The biaxial strain in the (010) plane is sought at which the volume per atom of Hf2Ti5NbSi8 (Pmm2) comes to 15.2 Å³, to within 0.1 Å³. Runs use r2SCAN with the unnamed code. The entries for this crystal cover -2.4, -1.2, 0, +1.2 and +2.4 % and no other settings.

Starting at 0 %, the run gives 15.6 Å³.

The current result is too high, and stretching a crystal usually gives it more volume. The search therefore moves to -2.4 %. This gives 15.2 Å³.

This is within the tolerance of the target, and the search ends after two runs.